# Search over the biaxial strain in the (11-20) plane for a target mean nearest-neighbour distance of HfTaV4 (R-3m)

The biaxial strain in the (11-20) plane at which the mean nearest-neighbour distance of HfTaV4 (R-3m) reaches 2.67 Å, within 0.01 Å, is sought by calculations with PBE in GPAW. No settings other than -4.5, -3, -1.5 and 0 % were considered in the runs.

The search is started at −4.5 %, which gives 2.58 Å. The result is too low, and stretching a crystal usually moves its atoms apart. The next setting is therefore −3 %, for which 2.61 Å is obtained.

The target is estimated at about 0.0 % by a straight line through the last two points. A run at 0 %, the nearest available setting, gives 2.67 Å. The target of 2.67 Å is met within the tolerance, and the search is stopped.